The question is which biaxial strain in the (010) plane gives Sc5Al2P7 (C2/m) a volume per atom of 18.5 Å³, to within 0.1 Å³. I answered it with r2SCAN calculations in VASP. Runs are only available at -2, -1, 0, +1 and +2 %.

At -2 % the result is 17.6 Å³.

So far the result is too low. Because stretching a crystal usually gives it more volume, the setting moves to 0 %, which gives 18.2 Å³.

A linear estimate from the last two runs points to about +1.0 %, so I ran the nearest setting, +1 %: 18.5 Å³.

This hits the target: 18.5 Å³ at +1 %, after three runs in total.